### Tuning the volume per atom of BaZr2PbO6 (Cm) by biaxial strain in the (100) plane

Looking for the biaxial strain in the (100) plane that gives BaZr2PbO6 (Cm) a volume per atom of 15.03 Å³ (within 0.03 Å³). Using SevenNet-l3i5 in SevenNet 0.13.0. We can compute at -2.25, -1.5, -0.75 and 0 % and at no other settings.

First run at 0 %: 15.35 Å³.

The result is too high. From physics, stretching a crystal usually gives it more volume. So the search goes to −0.75 %. It gives 15.21 Å³.

By a straight line through the last two points, the target lies at about −1.71 %. The run at −1.5 %, the closest setting available, gives 15.08 Å³.

Right direction, not far enough. Next: −2.25 %. It gives 14.95 Å³.

The search ends here. The results for −2.25 % and −1.5 % bracket 15.03 Å³, but both miss the tolerance. −1.5 % comes closest with 15.08 Å³. A line through the two results hits 15.03 Å³ near −1.79 %.